The task is to find, among 10 crystals that contain aluminium, one with an effective electron mass of 0.237 mₑ, to within 0.030 mₑ. Each candidate needs its own PBE calculation in VASP 6.6.1. We start from known values. The next table gives the band gap of each candidate from earlier work.

```
candidate	structure	band gap (eV)
Al3BN4	P3m1	4.2
Al2CdGeO6	R3	2.5
Al7Sb5As2	R3m	0.3
Al5AgSe8	F-43m	0.4
Al2In3BP6	Cm	0.6
TiAlRuBiO6	R3	1.1
Sc8AlGaN10	P-1	0.4
AlInP6O18	P1	4.7
LuYAl2O6	P4/mmm	3.0
Al3In2BN6	Cm	1.6
```

Among crystals that contain aluminium, those with a larger band gap mostly have a larger effective electron mass in earlier results, and this guides our choice.

You start with LuYAl2O6, which gives 0.468 mₑ.

That is too high, so the next candidate has a smaller band gap: Al2CdGeO6, with 2.5 eV. It gives 0.283 mₑ.

The value is too high. Next is Al3In2BN6, whose band gap of 1.6 eV is smaller, and the result is 0.232 mₑ.

The value is close enough to 0.237 mₑ, so this crystal is the answer.